Identification of a crystal with a given net spin moment per atom among crystals of the NiAs type

This entry searches 12 crystals of the NiAs type for a net spin moment per atom of 1.097 μB, allowing a deviation of 0.100 μB. Each candidate is calculated separately with r2SCAN in VASP 6.6.1. These calculations start from structures that had been relaxed with PBEsol.

For each of the candidates, the density of states near the Fermi level is already known from previous calculations and is shown below.

| candidate | DOS within 0.2 eV of the Fermi level (states/eV per atom) |
|---|---|
| MnSi | 0.6 |
| MnN | 0.5 |
| MnAs | 0.5 |
| MnBi | 0.4 |
| CrAs | 0.5 |
| GdAs | 0.1 |
| CrTe | 0.4 |
| CoCu | 0.5 |
| GdN | 0.0 |
| MnP | 0.5 |
| CrSb | 0.4 |
| CrSe | 0.5 |

Within crystals of the NiAs type, earlier calculations show that a smaller net spin moment per atom mostly accompanies a higher density of states near the Fermi level. Candidates are chosen with this in mind. The first candidate is MnBi, for which the net spin moment per atom comes out as 1.827 μB. Since the value is too high, MnSi is calculated next, its density of states near the Fermi level (0.6 states/eV per atom) being higher. The result is 1.015 μB. Its value lies within the tolerance, and this crystal is accordingly the one that was sought. The search required two runs.